A minimum direct gap of 0.844 eV, within 0.050 eV, is the target for a search among 10 crystals of space group R3m. Each candidate is calculated in turn with LDA in GPAW. Before these calculations, the structures were relaxed with r2SCAN.

The mean atomic mass is already known for each candidate and is listed below.

| candidate | mean atomic mass (u) |
|---|---|
| MgZn3SeS3 | 49 |
| Cs3RbLi2In2Cl12 | 58 |
| ScGaO3 | 33 |
| RbS3Cl | 43 |
| MgPbTeSe | 110 |
| RbSe3Cl | 72 |
| IrHS2 | 64 |
| MgZnTe2 | 86 |
| HfSiGe4N8 | 44 |
| YTaNi2Sn2 | 104 |

Among crystals of space group R3m, a higher mean atomic mass has mostly gone with a smaller minimum direct gap in earlier results. The choice of candidate is guided by this. The minimum direct gap of Cs3RbLi2In2Cl12, taken first, comes out as 3.116 eV. A higher mean atomic mass is sought because the last value is too high. The candidate MgPbTeSe (110 u) is taken and gives 0.811 eV. The crystal sought is thereby found, and no further candidates are examined.